**Search among crystals that contain zinc for a wanted effective hole mass**

We searched 12 crystals that contain zinc for one with an effective hole mass of 0.42 mₑ, within 0.06 mₑ, calculating the effective hole mass of each candidate in turn with PBE in GPAW. Earlier calculations had given the minimum direct gap for every candidate. The values were as follows.

\begin{tabular}{lr}
\hline
candidate & minimum direct gap (eV) \\
\hline
HfZnP2 (R3m) & 1.526 \\
ZnBeTeSe (P3m1) & 1.200 \\
Zn2CdSe3 (P3m1) & 0.711 \\
MgZn3SeS3 (Pm) & 1.927 \\
ZnPbTe2 (P3m1) & 1.359 \\
Zn2CdTeSe2 (P3m1) & 0.495 \\
ZnCd3S4 (P-43m) & 1.209 \\
ZnAl4CdO8 (F-43m) & 3.098 \\
Zn2PbSeS2 (P3m1) & 0.897 \\
ZnSiO3 (Ibam) & 3.550 \\
Zn3CdTe4 (P3m1) & 0.801 \\
ZnCdSn2O4 (Pm) & 0.857 \\
\hline
\end{tabular}

The choice of the next candidate followed earlier results for crystals that contain zinc, in which a larger minimum direct gap was mostly accompanied by a larger effective hole mass. The search began with ZnSiO3. Its effective hole mass was calculated as 1.61 mₑ. Because the last result was too high, MgZn3SeS3, with a smaller minimum direct gap of 1.927 eV, was calculated next and gave 0.41 mₑ. This was the crystal we had been looking for, and the search ended there.